Target: minimum optical phonon frequency of 23.32 cm⁻¹, within 4.00 cm⁻¹, among 11 crystals that contain zinc. Method PET-OMAD-S, program UPET, one candidate per run. The candidates are listed with their known mean atomic masses:

```
candidate    structure  mean atomic mass (u)
Zn2HgS3           P3m1                    71
ZnCd2HgSe4       P-4m2                   101
ZnIn2S4            I-4                    60
ZnCuW2O8            P2                    52
LiYZnP2           Pmmm                    45
CaZn2Ge2        P4/nmm                    63
Zn7HgTe2Se6       Amm2                    87
Li3Zn            Fm-3m                    22
ZnCu2GeS4        I-42m                    49
CaZnAsF         P4/nmm                    50
MgZnO2             R3m                    30
```

For crystals that contain zinc, a higher mean atomic mass has mostly been found together with a lower minimum optical phonon frequency in earlier results. The next candidate was selected on this basis.

First run, ZnCu2GeS4: minimum optical phonon frequency 80.19 cm⁻¹. To bring the value down, Zn2HgS3 is calculated (mean atomic mass 71 u, higher): 33.66 cm⁻¹. Too high. Next is Zn7HgTe2Se6, whose mean atomic mass is higher (87 u). Result: 25.40 cm⁻¹. This crystal is the one sought, and the search ends here.